# Setting the in-plane stress of LaLuO3 (P3m1) through the biaxial strain in the (11-20) plane

For LaLuO3 (P3m1), we look for the biaxial strain in the (11-20) plane giving an in-plane stress of -2.6 GPa, accepting results within 0.2 GPa. The calculations use PBEsol in VASP. The permitted settings are fixed at -1.6, -0.8, +0.8 and +1.6 %, and no other values can be requested.

We start at +0.8 %, which gives 1.1 GPa. At this point the result is too high. It is known that more stretching needs more tensile stress, so the search moves to -0.8 %, obtaining -1.2 GPa. A linear estimate from the last two results puts the target at roughly -1.77 %, so the next run is at -1.6 %. It gives -2.6 GPa. This meets the target of -2.6 GPa within the tolerance, which concludes the search.